### Selecting a crystal from crystals that contain phosphorus by its effective hole mass

Which of 11 crystals that contain phosphorus has an effective hole mass of 0.167 mₑ, within 0.005 mₑ? We calculate the effective hole mass one candidate at a time with SCAN in GPAW 26.7.0. All structures had previously been relaxed with PBE, a different method from the one used for the properties. The table below gives the minimum direct gap of each candidate, taken from earlier calculations.

| candidate | minimum direct gap (eV) |
|---|---|
| AlGa2SbP2 (I-4m2) | 0.7 |
| Al4SbAsP2 (Cm) | 1.2 |
| Al3SbAsP (P3m1) | 1.0 |
| AlIn5P6 (P3m1) | 1.1 |
| Al2AsP (R3m) | 2.6 |
| Al3GaAs3P (Cm) | 1.8 |
| Ga4AsP3 (Cm) | 1.6 |
| AlGa2AsP2 (P3m1) | 1.5 |
| SrMg2P2 (P-3m1) | 2.7 |
| Al3As2P (Imm2) | 1.9 |
| Ga8As7P (Cm) | 0.6 |

Since earlier results for crystals that contain phosphorus show a larger minimum direct gap mostly accompanying a larger effective hole mass, the search among them relied on this tendency.

For the first candidate, AlGa2AsP2, the calculation gives 0.201 mₑ. The value exceeds the target, so the next candidate has a smaller minimum direct gap. This is Al4SbAsP2, with 1.2 eV, and it gives 0.266 mₑ. With Al4SbAsP2, the result moves away from the target despite the rule of thumb, so the minimum direct gap is not the only factor. The search goes on. To bring the result down, we choose a crystal with a smaller minimum direct gap, Ga8As7P at 0.6 eV, which gives 0.087 mₑ. A straight line through the last two results puts the target at a minimum direct gap of about 0.9 eV. Of the remaining candidates, Al3SbAsP comes closest (1.0 eV), and it gives 0.252 mₑ. The straight line through the last two points reaches the target at a minimum direct gap near 0.8 eV, and AlGa2SbP2, whose minimum direct gap of 0.7 eV is closest among those left, yields 0.170 mₑ. The search thus ends with this crystal as the one that was sought.